Searching among crystals that contain niobium for a given longitudinal speed of sound

Using PBEsol in VASP 6.6.1, we calculate the longitudinal speed of sound of 12 crystals that contain niobium one at a time until one reaches 8.9 km/s, within 0.2 km/s.

From earlier calculations, the volume per atom of each candidate is already known, and the values are listed below.

| candidate | volume per atom (Å³) |
|---|---|
| Na2NbVO6 (Fm-3m) | 11.218 |
| TiNbPb2O6 (P4/mmm) | 12.640 |
| ScNbPb2O6 (Amm2) | 13.716 |
| NbAlFe2 (Heusler) | 12.498 |
| Y2TaNbO8 (P2) | 12.058 |
| NbB2 (P6/mmm) | 9.092 |
| TaNbC2 (P-4m2) | 13.795 |
| NbMoN2 (Imm2) | 10.261 |
| K2NbSbO6 (Fm-3m) | 12.597 |
| NbWSi4 (Cmmm) | 13.879 |
| TaNbSb2 (Imm2) | 20.680 |
| Rb2TaNbO6 (P4/mmm) | 13.059 |

For crystals that contain niobium, earlier results indicate that the volume per atom and the longitudinal speed of sound mostly move in opposite directions, with a larger volume per atom going with a lower longitudinal speed of sound. We let this guide the search. We start with K2NbSbO6 and obtain a longitudinal speed of sound of 8.1 km/s. The result is too low, so we pick Na2NbVO6, which has a smaller volume per atom of 11.218 Å³. Its calculation gives 8.8 km/s. We have therefore found the crystal in question and can stop here.